The search covers 8 crystals of space group C2, looking for one with a band gap of 1.11 eV, within 0.04 eV. Each candidate is calculated separately with revPBE+D3(BJ) in Quantum ESPRESSO 7.5. The atomic positions and cell shapes were taken from PBEsol relaxations done beforehand.

For each candidate, the table below gives its mean atomic mass, which is known beforehand.

```
candidate   mean atomic mass (u)
Cu2IN                         67
MgZn2Cd3O6                    49
MgZnCd4O6                     53
MgCd5O6                       57
MgZn4CdO6                     41
Cu2BrN                        55
Mg3Zn2HgO6                    42
MgZn5O6                       37
```

A pattern from earlier results for crystals of space group C2 helps here: those whose mean atomic mass is higher mostly have a band gap that is smaller.

For Cu2IN, the first candidate, the result is 0.00 eV. That is too low, so the next candidate should have a lower mean atomic mass: Mg3Zn2HgO6, at 42 u. It gives 1.10 eV. This is the crystal the search was looking for, found after two runs.